The goal is an ionisation energy of 5.042 eV for AlGaInAs3 (Imm2), give or take 0.001 eV. The question is what thickness of a film with (010) faces gets there. We use PBEsol calculations in VASP 6.6.1 to find out. Before these calculations, the structures had been relaxed with PBE. Runs were possible at a fixed set of settings only. These were 4.2, 6.2, 8.3 and 10.4 Å.

At 6.2 Å, the calculation gives 5.046 eV. The result is above the target. We need a second point to learn the direction. At 10.4 Å, we get 4.992 eV. Since 6.2 Å and 10.4 Å fall on either side of the target, 8.3 Å comes next. It yields 5.043 eV. That meets the target of 5.042 eV, so the search is over.